Locating a prescribed maximum zone-centre phonon frequency without LO shift among crystals with the fluorite structure

Which of 10 crystals with the fluorite structure has a maximum zone-centre phonon frequency without LO shift of 589.4 cm⁻¹, to within 20.0 cm⁻¹? To answer this, candidates are calculated one after another with LDA, using VASP 6.6.1.

The candidates and their volumes per atom, as known from earlier calculations, are summarised below.

| candidate | volume per atom (Å³) |
|---|---|
| SiO2 | 7.7 |
| CaCl2 | 23.2 |
| SrCl2 | 26.3 |
| TiO2 | 8.9 |
| LuH2 | 9.9 |
| ZrO2 | 10.6 |
| PbF2 | 16.4 |
| AuSn2 | 24.3 |
| GeF2 | 13.0 |
| BaCl2 | 30.7 |

For crystals with the fluorite structure, a larger volume per atom has mostly been accompanied by a lower maximum zone-centre phonon frequency without LO shift in earlier results. This relation is used to direct the search. The search started from GeF2, for which the calculated maximum zone-centre phonon frequency without LO shift is 272.0 cm⁻¹. Because the result is too low, a candidate with a smaller volume per atom followed, namely TiO2 with 8.9 Å³. The calculated value is 594.4 cm⁻¹. The result matches the target of 589.4 cm⁻¹, so this is the crystal that was looked for.